Target density for Sb (bcc): search over pressure

Using SevenNet with SevenNet-l3i5, we vary the pressure for Sb (bcc) until its density comes to 7.512 g/cm³, within 0.020 g/cm³. Runs are possible only at 0, 1, 2 and 4 GPa, so the answer is limited to these settings.

The search begins at 4 GPa, which gives 7.857 g/cm³. The value so far is too high. Since pressure raises the density, the next run moves to 2 GPa. It gives 7.629 g/cm³. A straight line through the last two runs reaches the target at about 1.0 GPa. The nearest available setting is 1 GPa, which gives 7.503 g/cm³. The result is close enough to 7.512 g/cm³, and no further runs are needed.